# Adjusting biaxial strain in the (001) plane in Cd2HgS3 (I-4m2) until the in-plane stress matches the target

Goal: an in-plane stress of 0.464 GPa for Cd2HgS3 (I-4m2), within 0.090 GPa, by tuning the biaxial strain in the (001) plane. Calculations: PBEsol in VASP. I can only run the calculations at -2, -1, +1 and +2 %.

First setting tried: −1 %. Result: −0.456 GPa. So far the result is too low. I know that more stretching needs more tensile stress, so the next setting to try was +2 %. It gave 0.889 GPa. The last two runs, joined by a straight line, point to about +1.1 %. The closest I can take is +1 %, which gives 0.461 GPa. That matches 0.464 GPa within tolerance. Done.